# A target volume per atom among crystals of space group Im-3

This record follows a search through 11 crystals of space group Im-3 for a volume per atom of 23.531 Å³, within 0.500 Å³. Each candidate is calculated in turn with PBEsol, using VASP.

The table below gives the mean atomic mass of every candidate, which is known beforehand.

| candidate | mean atomic mass (u) |
|---|---|
| CaRu4Sb12 | 112 |
| NiP3 | 38 |
| LaFe4P12 | 43 |
| RhSb3 | 117 |
| NiAs3 | 71 |
| Hf4Cu3SnO12 | 61 |
| SrCr7O12 | 32 |
| LaRu4As12 | 85 |
| IrAs3 | 104 |
| NiSb3 | 106 |
| IrBi3 | 205 |

The choice is guided by what earlier results show for crystals of space group Im-3: where the mean atomic mass is higher, the volume per atom is mostly larger as well.

First we calculate Hf4Cu3SnO12, which gives 11.514 Å³. Since the value falls short of the target, IrBi3 was taken next because of its higher mean atomic mass of 205 u. The result is 28.272 Å³. The result lies above the target, so the search moves to a lower mean atomic mass. RhSb3, at 117 u, gives 24.699 Å³. A straight line through the two latest results meets the target at a mean atomic mass of about 88 u, so the next candidate is LaRu4As12, at 85 u. It yields 18.058 Å³. A linear estimate from the last two results points to a mean atomic mass of about 111 u. The closest candidate left is CaRu4Sb12, at 112 u. It gives 23.458 Å³. This is the crystal we were looking for, and the search ends here.